Crystals of space group P-6m2 that contain oxygen: looking for a chosen Young's modulus

The aim is a crystal with a Young's modulus of 204.86 GPa, within 5.00 GPa, chosen from 13 crystals of space group P-6m2 that contain oxygen. Candidates are calculated one by one with PBE in VASP.

Here is the mean nearest-neighbour distance of each candidate, as found in earlier calculations.

| candidate | mean nearest-neighbour distance (Å) |
|---|---|
| Sc2InCuO4 | 2.04 |
| Lu2GaInO6 | 2.07 |
| LiInO2 | 2.11 |
| MgZnO2 | 2.03 |
| GaInBi2O6 | 2.12 |
| Ca3ZnO4 | 2.22 |
| TaInO2 | 2.21 |
| Al2InCuO4 | 1.96 |
| LuGaIn2O6 | 2.09 |
| ScGaIn2O6 | 2.06 |
| Y2Te2O | 2.74 |
| ScAlBi2O6 | 2.07 |
| Ga2InCuO4 | 2.00 |

Earlier results tell me that, for crystals of space group P-6m2 that contain oxygen, the Young's modulus mostly goes down when the mean nearest-neighbour distance goes up. This guides which candidate I try next. The first candidate is Sc2InCuO4. It gives 138.30 GPa. That is too low, so I turn to a crystal with a smaller mean nearest-neighbour distance: Al2InCuO4, at 1.96 Å. It gives 210.66 GPa. Drawing a straight line through the two latest points, I expect the target at a mean nearest-neighbour distance of about 1.97 Å. I take Ga2InCuO4, at 2.00 Å, the nearest one left, and obtain 162.31 GPa. I was aiming for 204.86 GPa. By the guiding rule and what I have computed, the mean nearest-neighbour distance of the crystal I am after should lie between 1.96 Å and 2.00 Å. None of the remaining candidates sits in that interval, so I end the search. The closest was Al2InCuO4, at 210.66 GPa.